Screening crystals of four elements for a target formation energy

Among 10 crystals of four elements, which one has a formation energy of -1.4657 eV/atom, to within 0.0500 eV/atom? Candidates are calculated one after the other with PET-MAD-S 1.6 in UPET 0.3.1. Each candidate is listed below together with its mean atomic mass, which is already known.

```
candidate     structure  mean atomic mass (u)
AlIn2AsN2          P3m1                 59.93
CaLaAuSi3          Amm2                 76.70
InAgTeS      I2_12_12_1                 95.59
Al2In2SeS5           C2                 52.29
AlAgPt2F12          P-1                 47.06
Zn2Sn2Te3Se          Cm                103.74
Sc4AlBN6           P3m1                 25.14
Sc3AlGaN5            Cm                 30.16
CdSn4Te4Se         I4mm                117.66
Ti3VC2N2             Cm                 30.82
```

In earlier results for crystals of four elements, those with a higher mean atomic mass have mostly shown a higher formation energy. The search makes use of this relation when selecting candidates.

AlIn2AsN2 is taken as the first candidate. The calculated formation energy is -0.2026 eV/atom. This is too high, so a crystal with a lower mean atomic mass is chosen next: Sc4AlBN6, with a mean atomic mass of 25.14 u. It gives -1.4689 eV/atom. This crystal meets the criterion, and no further candidates need to be examined.